I wanted to find the pressure at which Li2TaNbO6 (R3) has a lattice parameter a of 5.160 Å (tolerance 0.006 Å), so I ran the unnamed code with PBE at several settings. Any run I do has to be at one of 0, 2.5, 5, 7.5 and 10 GPa, as no other settings are possible.

My first run, at 0 GPa, gave 5.250 Å. The last result was too high, and since pressure usually shortens the lattice parameters, 2.5 GPa was the sensible next setting. That run gave 5.216 Å. Following a straight line through the last two results, I expected the target near 6.6 GPa. So I tried 7.5 GPa, the nearest setting, and got 5.160 Å. That falls within the tolerance, so I did not need further runs. It took three runs in all.